The aim was to find, among 14 crystals of space group P-6m2, a crystal with a density of 7.04 g/cm³ within 0.30 g/cm³. Calculations used PET-OMat-S in UPET 0.3.1, one candidate after another.

The table lists the mean atomic mass of each candidate, which was already known.

```
candidate	mean atomic mass (u)
In3Ni6CuAg2	81.33
Ir9Mo	182.59
NiCuSn2	89.91
ScVAlC	33.72
Co4NiGe	61.18
TiNbC2	41.20
Ni3Pd	70.62
MgTiCu2O4	32.91
Ti2SeS	51.69
TaNb2VN4	59.22
LiZr4AlC2	52.86
TiNi6Si3Ge3	54.01
KGeAsCl2	51.51
Rb4CuAsBr3	80.01
```

For crystals of space group P-6m2, earlier results show that the density is mostly higher where the mean atomic mass is higher. The search made use of this.

For Ti2SeS, the first candidate, the density is 5.36 g/cm³. The result falls short of the target. Co4NiGe, with its higher mean atomic mass of 61.18 u, gives 8.90 g/cm³. A linear estimate places the target near a mean atomic mass of 56.19 u. The closest remaining candidate is TiNi6Si3Ge3, with 54.01 u, which gives 7.08 g/cm³. The result is within the tolerance, so the search ends with this crystal after three runs.